A crystal with a minimum direct gap of 2.4 eV within 0.1 eV is sought among 14 crystals that contain germanium. The calculations, performed one candidate at a time, employ HSE06@PBE in GPAW 26.7.0. All calculations were performed on structures previously relaxed at the rev-vdW-DF2 level.

The following table gives the known mean atomic mass for all candidates.

\begin{tabular}{lrr}
\hline
candidate & structure & mean atomic mass (u) \\
\hline
BaGeF4 & P4/nmm & 48 \\
Zn2GeTe3 & P3m1 & 98 \\
GeSnPI & Pmn2\_1 & 87 \\
GeSn3O4 & I4mm & 62 \\
Ge2BiSbTe5 & P3m1 & 124 \\
Ge2Sn2TeSe2S & Pm & 88 \\
Ge4TeSeS2 & Cm & 70 \\
GeSnS2 & P2\_1/m & 64 \\
ZnGe2Sn3O6 & P4mm & 55 \\
GeSnPCl & Pmn2\_1 & 64 \\
Ge2IN & Pmn2\_1 & 72 \\
Ge3I4Br2 & P-3m1 & 98 \\
GeBi2Sb2S7 & P-3m1 & 80 \\
Zn2Ge3Pb3O8 & P4mm & 69 \\
\hline
\end{tabular}

Within crystals that contain germanium, a higher mean atomic mass has mostly been found together with a smaller minimum direct gap in previous results, and this observation informs which candidate is examined next.

Calculation of the minimum direct gap of BaGeF4, the first candidate, gives 5.2 eV. The value lies above the target. The next candidate, Ge3I4Br2, has a higher mean atomic mass of 98 u and gives 1.9 eV. A linear estimate places the target at a mean atomic mass of about 90 u. Among the candidates still available, Ge2Sn2TeSe2S (88 u) lies nearest and returns 0.8 eV. For Ge2Sn2TeSe2S, the value departed from the target against expectation, so the mean atomic mass alone does not determine the outcome. The search proceeds nonetheless. With the result too low, ZnGe2Sn3O6 is selected for its lower mean atomic mass (55 u). Its calculated value is 2.7 eV. From a straight line through the last two results, a mean atomic mass of about 60 u is expected to meet the target. The remaining candidate nearest to this is GeSn3O4, at 62 u, giving 2.4 eV. With this result, the desired crystal has been found after five runs in total.